The question was which of these 14 films with (10-10) faces has a surface energy of 0.32 J/m², give or take 0.08 J/m². I ran the candidates one by one with PET-OMat-S in UPET 0.3.1. Here is the mean nearest-neighbour distance of each candidate from earlier calculations.

```
candidate	crystal structure	film	mean nearest-neighbour distance (Å)
AlAs(10-10)	wurtzite	10.4 Å	2.44
NiCuSb2(10-10)	P-3m1	10.5 Å	2.54
K5AuSb2(10-10)	R-3m	6.9 Å	3.12
NiPd(10-10)	R-3m	3.9 Å	2.48
Ga5InAs3P3(10-10)	P31m	12.0 Å	2.41
YSc2N3(10-10)	P-3m1	5.7 Å	2.04
TiCrP(10-10)	P-62m	22.0 Å	2.40
Ni3Mo2P(10-10)	P6_3/mmc	4.1 Å	2.33
YAgPb(10-10)	P-62m	6.5 Å	2.97
TaC(10-10)	P6_3mc	11.8 Å	2.06
NiTe2(10-10)	CdI2 type	10.0 Å	2.54
ScAlN2(10-10)	R-3m	3.5 Å	1.95
Ir(10-10)	hcp	11.8 Å	2.69
NiSb(10-10)	NiAs type	3.4 Å	2.55
```

The choice follows a trend seen for films with (10-10) faces: where the mean nearest-neighbour distance is larger, the surface energy is mostly lower.

First up was NiSb(10-10). The result was 0.82 J/m². That is too high, so I picked a crystal with a larger mean nearest-neighbour distance: Ir(10-10), at 2.69 Å. It gave 2.21 J/m². The result for Ir(10-10) moved away from the target, against the rule of thumb. So mean nearest-neighbour distance isn't all that counts. I carried on with the search. With the value above the target, we moved to K5AuSb2(10-10), whose mean nearest-neighbour distance of 3.12 Å is larger, and found 0.29 J/m². That matches 0.32 J/m² within the tolerance. This is the one. It took three runs.